The aim is a band gap of 0.6 eV (within 0.1 eV) among 11 crystals of space group Pm that contain sulfur. r2SCAN calculations in VASP treat one candidate at a time. The structures used here come from relaxations with PBEsol.

Known values of mean atomic mass for all candidates are given in the following table.

```
candidate     mean atomic mass (u)
Mg2Cd2TeSeS2                  68.0
Mg2ZnCdS3O                    42.3
Mg2HgTeSeS                    81.3
Sr2SeSO6                      38.2
Ge4TeSeS2                     70.2
Ag2SeC2SN2                    47.4
SbAsTe2S                      96.8
Au2SeC2SN2                    69.6
Mg4TeSeS2                     46.0
Ge2SeSO6                      35.2
Zn2Cd2Te2SeS                  90.2
```

For crystals of space group Pm that contain sulfur, earlier results show that a higher mean atomic mass mostly goes with a smaller band gap. This trend guides the choice of the next candidate.

The calculation for Mg2ZnCdS3O comes first and returns 1.8 eV. Next is Mg2Cd2TeSeS2, whose mean atomic mass of 68.0 u is higher. Its result is 1.4 eV. Since the value is too high, Mg2HgTeSeS is tried next, having a higher mean atomic mass of 81.3 u. It yields 0.9 eV. Linear estimation from the latest pair suggests a mean atomic mass near 89.3 u, so Zn2Cd2Te2SeS (90.2 u) is next, yielding 0.6 eV. This crystal is the one sought, and the search ends after four runs.